### Search over the strain along [001] under uniaxial stress for a desired volume per atom of PbTe (rock salt)

For PbTe (rock salt), the aim is a volume per atom of 34.762 Å³ within 0.060 Å³. The strain along [001] under uniaxial stress is varied, and each setting is calculated with PBE in VASP. Only the settings -2, -1, 0, +1 and +2 % were available for the runs.

Starting at +1 %, we obtain 35.752 Å³.

With the value too high, the choice of the next setting follows from the fact that stretching a crystal usually gives it more volume. Accordingly, 0 % is tried next, and it yields 35.436 Å³.

From a straight line through the latest two values, the target falls at roughly -2.1 %. Running the nearest setting, -2 %, gives 34.797 Å³.

Since this matches the target of 34.762 Å³ within the tolerance, no further runs are needed.